Looking among 9 sheets that contain indium for an interlayer binding energy of 0.4794 J/m² within 0.0020 J/m². Interlayer binding energy is calculated for one candidate at a time, with PET-OMAD-S+D3(BJ) in UPET 0.3.1. From earlier calculations, the candidates have the following layer spacings.

```
candidate                         form  layer spacing (Å)
In2S3      parallel, S over a deeper S              8.566
InSe        parallel, Se over a hollow              8.058
InBiTe2Se         parallel, Te over In              9.615
GaInSe2        turned 180°, Se over Ga              7.963
In2SeS       parallel, S over a hollow              7.935
InTe           turned 180°, Te over In              8.518
GaInTeSe    parallel, Se over a hollow              8.052
GaInTe2        turned 180°, Te over In              8.306
GaInS2       parallel, S over a hollow              7.647
```

In earlier results for sheets that contain indium, the interlayer binding energy is mostly higher when the layer spacing is larger. This is used to pick candidates.

Start with InSe. Its interlayer binding energy is 0.4867 J/m². The result is too high, so GaInSe2 follows, its layer spacing smaller at 7.963 Å. Result 0.4776 J/m². This is the crystal sought, found after two runs.